Which of 13 crystals of three elements has a band gap of 2.23 eV, within 0.09 eV? We calculate the band gap candidate by candidate with WC in GPAW. Before these calculations, we relax the crystal structures with r2SCAN. We start from the mean atomic mass, which is known for all candidates:

```
candidate	structure	mean atomic mass (u)
Pt4Si3Ge	P2_1	117.2
HfSi2N4	P2_1/m	41.5
NaAgSe	I4/mmm	69.9
PdSeS	P2_13	72.5
ZnCdTe2	P3m1	108.2
BiSeCl	Pnma	107.8
Zr2Al2O7	C2/m	31.7
In5AsP4	Cm	77.3
Mg2TeS	P3m1	52.1
NiRuMo	C2/m	85.2
Fe3Ni3Pt2	P-4m2	91.7
Cu2AuSn3	P6_3/mmc	113.4
CdSnO2	Pmn2_1	65.8
```

Among crystals of three elements, a higher mean atomic mass has mostly gone together with a smaller band gap in earlier results, and the search makes use of this.

We start with Fe3Ni3Pt2. The calculation gives 0.00 eV. This is too low, so we take a crystal with a lower mean atomic mass next: HfSi2N4, whose mean atomic mass is 41.5 u. It gives 2.28 eV. With its value inside the tolerance around the target of 2.23 eV, this crystal completes the search after two runs.